## A search over biaxial strain in the (10-10) plane for the wanted density of Al2GaInO6 (R3)

Here is the question. At which biaxial strain in the (10-10) plane does the density of Al2GaInO6 (R3) reach 5.66 g/cm³, within 0.01 g/cm³? We answer it with MACE-MPA-0 calculations in MACE. There are runs at -3, -2, -1 and 0 %. Those are the only settings we can use.

At 0 %, the first run gives 5.53 g/cm³. The value came out too low. What we know is that stretching a crystal usually lowers its density. So -2 % is the sensible next step. It gives 5.66 g/cm³. That result falls inside the tolerance. The search ends here, with two runs in total.